Among 12 crystals that contain magnesium, we want one with a band gap of 0.84 eV, accepting a deviation of up to 0.20 eV. The candidates are run one by one with LDA in CP2K. Before these calculations, the structures had already been relaxed with PBE. The following table lists the mean atomic mass of each candidate, known before the search.

```json
[
  {"candidate": "MgFeO2", "structure": "R-3m", "mean atomic mass (u)": 28.0},
  {"candidate": "MgZnF4", "structure": "P-42_1m", "mean atomic mass (u)": 27.6},
  {"candidate": "MgCr2O4", "structure": "spinel", "mean atomic mass (u)": 27.5},
  {"candidate": "Mg5ZnO6", "structure": "P-4m2", "mean atomic mass (u)": 23.6},
  {"candidate": "MgSiO3", "structure": "C2/m", "mean atomic mass (u)": 20.1},
  {"candidate": "KMgF3", "structure": "cubic perovskite", "mean atomic mass (u)": 24.1},
  {"candidate": "Mg2ZnCdO4", "structure": "P4/mmm", "mean atomic mass (u)": 36.3},
  {"candidate": "Mg2Zn3SnSe3S3", "structure": "P31m", "mean atomic mass (u)": 58.0},
  {"candidate": "MgMn4O8", "structure": "F-43m", "mean atomic mass (u)": 28.6},
  {"candidate": "MgCr6Al2GaAs3", "structure": "P-6m2", "mean atomic mass (u)": 52.7},
  {"candidate": "Mg6InCd", "structure": "P4/mmm", "mean atomic mass (u)": 46.6},
  {"candidate": "Mg7CdO8", "structure": "P2/m", "mean atomic mass (u)": 25.7}
]
```

Among crystals that contain magnesium, a higher mean atomic mass has mostly gone together with a smaller band gap in earlier results. That trend helps decide which candidate to try next.

1. The search begins with Mg5ZnO6, with a band gap of 2.14 eV.
2. Since the value is too high, we picked MgMn4O8, which has a higher mean atomic mass of 28.6 u. The result is 0.00 eV.
3. A linear estimate from the two most recent results gives a mean atomic mass of about 26.6 u. The nearest remaining crystal is MgCr2O4, with 27.5 u, and it gives 0.91 eV.

This time the result is within the tolerance: MgCr2O4 has 0.91 eV, found after three runs.